Solving for share of Zn replaced by Mg: the density of ZnAlSbTe (R3m)

Which share of Zn replaced by Mg yields a density of 4.9 g/cm³ (within 0.1 g/cm³) for ZnAlSbTe (R3m)? We answer with HSE06 calculations in VASP. Only 0, 33.3, 66.7 and 100 % are available as settings for the runs.

We start at 100 % and obtain 4.0 g/cm³. The run at the extreme setting returns a value below the target. This leaves settings on one side only, and the next candidate there is 33.3 %. It yields 4.6 g/cm³. The direction is right, the step too small. At 0 %, further on, we obtain 4.9 g/cm³. That is close enough to the target 4.9 g/cm³, and the search ends. It takes three runs in total.